Which of 9 point defects in crystals that contain antimony has a change in volume per atom of -1.61 %, to within 0.10 %? The change in volume per atom is calculated with PBEsol in the unnamed plane-wave code, one candidate at a time. The following table lists the distance to the site's neighbours of the candidates, as found in earlier calculations.

```
candidate,crystal structure,defect,mean distance to neighbours (Å)
Al3In3SbAs3P2,P31m,"Sn-doped, cell of 36 atoms",2.696
AlGaInSb2P,C222_1,"Si-doped, cell of 24 atoms",2.614
Bi2Sb4Te7Se2,Cm,14.3% I,3.249
Al5Ga2Sb2As5,R3m,"Be-doped, cell of 42 atoms",2.350
Al2SbP,P-4m2,"Ge-doped, cell of 32 atoms",2.440
Ga8In2Sb5As5,Cm,"Cd-doped, cell of 40 atoms",2.703
AlIn4Sb2P3,R3m,"Sn-doped, cell of 30 atoms",2.663
Cu3SbSe4,I-42m,"Si-doped, cell of 32 atoms",2.341
SrCu2Sb2,Cmme,"Cd-doped, cell of 30 atoms",2.688
```

Previous results for point defects in crystals that contain antimony suggest that a larger distance to the site's neighbours generally accompanies a larger change in volume per atom. The choice of candidate is guided by this. Starting with Ge-doped Al2SbP, the calculation gives -1.42 %. Since the value is too high, we choose Be-doped Al5Ga2Sb2As5, with a smaller distance to the site's neighbours of 2.350 Å, and obtain -1.55 %. This is the crystal that meets the target of -1.61 %, and we stop after two runs.